Objective: find the pressure at which the lattice parameter a of YCoIr4 (Cmmm) reaches 5.2178 Å within 0.0030 Å. Each run is a PBEsol calculation in VASP. Runs are available only at the following settings: 0, 2.5, 5 and 10 GPa.

Run 1, at 0 GPa: 5.2846 Å. The current result is too high. It is known that pressure usually shortens the lattice parameters. Accordingly, 2.5 GPa is chosen next. Result: 5.2661 Å. A straight line through the last two runs reaches the target at about 9.0 GPa. The nearest available setting is 10 GPa, which gives 5.2162 Å. The tolerance is met. No further runs are made.

Runs, in chronological order:

```
pressure (GPa)   a (Å)
0               5.2846
2.5             5.2661
10              5.2162
```